# Tuning VSiGe (Fdd2) to a target density by way of the strain along [100] under uniaxial stress

The question is at which strain along [100] under uniaxial stress the density of VSiGe (Fdd2) comes to 6.10 g/cm³, within 0.01 g/cm³. It is settled by PBEsol calculations run in CP2K. Calculations are available at -0.75, 0, +0.75 and +1.5 % and at no other settings.

First run at 0 % gives 6.15 g/cm³. Next run: +0.75 %, chosen because the value is too high and stretching a crystal usually lowers its density. It gives 6.12 g/cm³. The last two runs give a linear estimate of about +1.25 %. Nearest available: +1.5 %, with 6.10 g/cm³. Target reached within the tolerance after three runs, so no further runs are needed.

Full run list, in order:

```
strain (%)	density (g/cm³)
0	6.15
0.75	6.12
1.5	6.10
```